Searching crystals that contain mercury for a given band gap

This entry searches 14 crystals that contain mercury for a band gap of 0.91 eV within 0.06 eV, calculating one candidate at a time by r2SCAN in VASP.

Earlier calculations give the following values of formation energy for the candidates.

```
candidate	structure	formation energy (eV/atom)
Zn3Hg3Te5Se	P3m1	-0.3574
Mg2Hg2SeS3	P3m1	-0.8710
MgHgS2	R-3m	-0.8842
MgHgPb2As4	I-4	-0.0981
Hg5TeSe3S	Imm2	-0.2097
ZnCd2HgSe4	Pm	-0.6271
MgCdHgSe3	P3m1	-0.8123
Ag2HgSnS4	Ama2	-0.3021
Mg2BeCd2HgSe6	Pm	-0.8932
MgZnHgTe3	Cm	-0.5914
Ag2HgI4	I-4	-0.4687
HgAs2O6	P-31m	-1.1786
Mg2ZnCdHg2Te6	Pmn2_1	-0.5859
Hg7Te5Se2	R3m	-0.1945
```

Earlier results for crystals that contain mercury show that those with a higher formation energy mostly have a smaller band gap, and I use this to guide the choice. MgCdHgSe3 comes first and gives 0.65 eV. The value falls short of the target. Next comes Mg2BeCd2HgSe6, with a lower formation energy of -0.8932 eV/atom, and it gives 1.54 eV. A straight line through the last two results puts the target at a formation energy of about -0.8359 eV/atom. Of the candidates left, Mg2Hg2SeS3 comes nearest with -0.8710 eV/atom, and it gives 0.89 eV. So Mg2Hg2SeS3 is the answer, with 0.89 eV, found in three runs.